The target was a maximum zone-centre phonon frequency without LO shift of 332 cm⁻¹, within 20 cm⁻¹, among 11 crystals of three elements. Calculations used LDA in Quantum ESPRESSO 7.5, one candidate at a time.

Each candidate's mean nearest-neighbour distance, as obtained in earlier calculations, is given in the following table.

| candidate | structure | mean nearest-neighbour distance (Å) |
|---|---|---|
| CdPb2S3 | P-3m1 | 2.80 |
| RbGaF4 | I-4m2 | 1.94 |
| Li3ClO | Pm-3m | 2.04 |
| Al2AsP | R-3m | 2.53 |
| Co2RuSi | Heusler | 2.44 |
| Cd2TeS | P3m1 | 2.57 |
| SiSe2O6 | P2_1/c | 1.73 |
| HfNiSn | half-Heusler | 2.60 |
| In2CS | P3m1 | 2.25 |
| FeCo2Si | Heusler | 2.38 |
| SrIn2H2 | P-3m1 | 2.05 |

Among crystals of three elements, a larger mean nearest-neighbour distance had mostly gone with a lower maximum zone-centre phonon frequency without LO shift in earlier results. The search used this as a guide, within crystals of three elements only.

The first calculation, for Cd2TeS, returned 269 cm⁻¹.

The result lay below the target. The next candidate, Co2RuSi, had a smaller mean nearest-neighbour distance (2.44 Å) and gave 268 cm⁻¹.

The result for Co2RuSi moved away from the target, against the rule of thumb, so the mean nearest-neighbour distance was not all that counted. The search continued. Since the value fell short of the target, In2CS was chosen for its smaller mean nearest-neighbour distance of 2.25 Å. Its result was 549 cm⁻¹.

From the last two points, a straight line gave about 2.40 Å for the mean nearest-neighbour distance at the target. FeCo2Si, with 2.38 Å, was nearest among those left and gave 336 cm⁻¹.

This was the crystal sought, and the search for 332 cm⁻¹ ended after four runs.